Using UPET and PET-OMat-S, the formation energy of 12 crystals that contain carbon is calculated candidate by candidate until one reaches 0.18 eV/atom within 0.04 eV/atom.

The mean nearest-neighbour distance of each candidate is known from earlier calculations and is listed in the table below.

\begin{tabular}{lrr}
\hline
candidate & structure & mean nearest-neighbour distance (Å) \\
\hline
YNbC2 & R-3m & 2.325 \\
NaC & I4\_1/acd & 1.939 \\
Si3Ge2Sn2C3 & R3m & 2.109 \\
W3P2C & R32 & 2.362 \\
Si4SnC & P2/c & 2.061 \\
TiNb5CrWC4 & Pm & 2.125 \\
HfTa4NbC6 & Cmmm & 2.242 \\
Ga2Fe3Co3C & P4mm & 2.176 \\
Si5C3 & Cmm2 & 1.820 \\
ZrTiVC2 & R3m & 2.136 \\
SiGePbC & I2\_12\_12\_1 & 2.181 \\
Ta2Nb4C3 & C2/m & 2.195 \\
\hline
\end{tabular}

For crystals that contain carbon, a larger mean nearest-neighbour distance mostly goes with a lower formation energy, as earlier results show. We use this to choose. To start, we take TiNb5CrWC4, which gives -0.41 eV/atom. To bring the value up, the next candidate has a smaller mean nearest-neighbour distance: NaC (1.939 Å). It returns 0.15 eV/atom. This is the crystal we were looking for, so the search ends.